## Screening crystals that contain tellurium for a chosen effective electron mass

We are looking for an effective electron mass of 0.212 mₑ, within 0.020 mₑ, among 15 crystals that contain tellurium. The effective electron mass is calculated for one crystal at a time, with rev-vdW-DF2 in VASP. For each candidate, the band gap is known from earlier calculations and is shown in the table.

```
candidate           band gap (eV)
Ge4Sn4Te2Se5S (Pm)           0.56
Zn2TeSe (R3m)                0.41
La2BeSb2Te (P-6m2)           0.51
WMo3Te8 (P-6m2)              0.71
Sb4Te3S3 (Cm)                0.53
CuBiTeCl2 (Cmcm)             1.20
KNaGa2Te4 (I422)             0.30
Ge8Te2Se3S3 (Pm)             0.36
Mo4TeSe4S3 (P3m1)            0.44
Mo4TeS7 (R3m)                0.86
Ge2Bi3SbTe8 (Pm)             0.44
Ge8TeSe5S2 (Pm)              0.62
W2Te3Se (P3m1)               0.72
W2TeS3 (C2/m)                0.66
Ge4TeSe3 (Cmc2_1)            0.47
```

This trend holds for crystals that contain tellurium in earlier results: a larger band gap mostly comes with a larger effective electron mass. It helps us decide which candidate to try.

As a first try we take WMo3Te8. The calculated effective electron mass is 0.491 mₑ. Since the result exceeds the target, the next candidate has a smaller band gap. This is Ge8Te2Se3S3 (0.36 eV), which gives 0.262 mₑ. That's above the target. Next is KNaGa2Te4, whose band gap is smaller at 0.30 eV, and it gives 0.223 mₑ. This crystal meets the target, and we have found it after three runs.